An ionisation energy of 4.397 eV, within 0.100 eV, is the target. The 13 candidates are films with (100) faces, and each is calculated individually with PBE in Quantum ESPRESSO.

The candidates are listed below together with their mean nearest-neighbour distance. Each value is taken from earlier calculations.

| candidate | crystal structure | film | mean nearest-neighbour distance (Å) |
|---|---|---|---|
| Al3Ga2As3P2(100) | Imm2 | 4.0 Å | 2.352 |
| MgZnF4(100) | P-42_1m | 4.7 Å | 1.953 |
| ZrO2(100) | Pca2_1 | 8.0 Å | 2.017 |
| SnO2(100) | rutile | 4.8 Å | 2.032 |
| AlFeF5(100) | Immm | 5.4 Å | 1.824 |
| CaZrO3(100) | Pnma | 8.7 Å | 2.091 |
| Ag2IBr(100) | P4/nmm | 6.4 Å | 2.626 |
| LiP5(100) | Pna2_1 | 5.2 Å | 2.269 |
| VPO4(100) | I-4 | 10.5 Å | 1.604 |
| YSc4N5(100) | C2/m | 18.8 Å | 2.175 |
| ScInO3(100) | C2/m | 17.3 Å | 2.081 |
| MgPbO2(100) | P4/nmm | 8.0 Å | 2.071 |
| LiGeBO4(100) | I-4 | 6.8 Å | 1.585 |

For films with (100) faces, earlier results link mean nearest-neighbour distance and ionisation energy. Those with a larger mean nearest-neighbour distance mostly have a lower ionisation energy. This relation guides the choice.

YSc4N5(100) is calculated first. The result is 3.789 eV. A result that is too low calls for a smaller mean nearest-neighbour distance. The candidate MgPbO2(100) has 2.071 Å. It yields 4.435 eV. The result meets the target of 4.397 eV within the tolerance. This crystal is the one sought, and the search ends after two runs.